Which of 11 crystals that contain tin has a Debye temperature of 525.9 K, within 10.0 K? We calculate the Debye temperature for one candidate at a time, with PET-OMat-S in UPET. The known values of the mean atomic mass are these:

| candidate | mean atomic mass (u) |
|---|---|
| Si4Ge3SnPbC3 (Cm) | 57.68 |
| Mg2SnO4 (Pbam) | 33.05 |
| CuAuPd4Sn2 (Amm2) | 115.45 |
| PtSnSe4 (Imma) | 104.95 |
| CdSnS2 (R-3m) | 73.81 |
| Cd3SnS4 (Cmmm) | 73.02 |
| Si11Sn (Cm) | 35.64 |
| Y2MgAu2Sn (P3m1) | 119.13 |
| Si5GeSn2 (Amm2) | 56.31 |
| LuPtSn2 (P4/mmm) | 151.87 |
| SnSe (P4_2/mmc) | 98.84 |

For crystals that contain tin, earlier results link mean atomic mass and Debye temperature. Where the mean atomic mass is higher, the Debye temperature is mostly lower. This helps us pick candidates.

We start with CdSnS2. The result is 240.1 K. This is too low. So we pick a crystal with a lower mean atomic mass: Mg2SnO4, with 33.05 u. It gives 544.6 K. The straight line through the last two results reaches the target at a mean atomic mass of about 35.55 u, and Si11Sn (35.64 u) is closest among those left. It gives 527.6 K. The result for Si11Sn, 527.6 K, lies within the tolerance. We stop after three runs.